Among 14 crystals of space group I4/m that contain oxygen, the one with a band gap of 2.3 eV, within 0.1 eV, was sought. The band gap was calculated for one candidate at a time with PBE in Quantum ESPRESSO.

Earlier calculations have provided the volume per atom for each candidate. These values are given below.

| candidate | volume per atom (Å³) |
|---|---|
| Sr2HfTiO6 | 13.077 |
| MgMoPb2O6 | 12.924 |
| HfCd2PbO6 | 13.658 |
| Sr2HfSnO6 | 13.816 |
| Ti4O5 | 10.208 |
| Ca2TiRuO6 | 11.571 |
| Ca2NbRuO6 | 12.112 |
| Sr2RuMoO6 | 12.498 |
| Sr2TaBiO6 | 15.119 |
| Ca2TaBiO6 | 14.421 |
| Ca2TiTaO6 | 12.079 |
| Sr2CoReO6 | 12.493 |
| HfTiPb2O6 | 13.335 |
| TiSnPb2O6 | 13.206 |

Among crystals of space group I4/m that contain oxygen, a larger volume per atom has been found in earlier results to go mostly with a larger band gap, and the choice of candidates was guided accordingly.

First, Ti4O5 was calculated, yielding a band gap of 0.0 eV. As the value fell short of the target, Ca2NbRuO6, whose volume per atom is larger at 12.112 Å³, was calculated next and gave 0.0 eV. This result is too low, so a candidate with a larger volume per atom was taken next: Ca2TaBiO6, with a volume per atom of 14.421 Å³. It gave 2.6 eV. According to a linear estimate, a volume per atom of about 14.155 Å³ is required. The nearest candidate left is Sr2HfSnO6, at 13.816 Å³, which gave 3.9 eV. Contrary to expectation, the result for Sr2HfSnO6 lies further from the target, so the volume per atom alone is not decisive. Further candidates were then calculated. A crystal with a smaller volume per atom was needed after this high value, and Sr2CoReO6, at 12.493 Å³, was calculated, giving 0.0 eV. Drawing a straight line through the last two results gives a volume per atom of about 13.273 Å³. Calculation of HfTiPb2O6, the nearest remaining candidate at 13.335 Å³, yielded 2.2 eV. Since the result corresponds to the target of 2.3 eV, this crystal was taken as the one sought.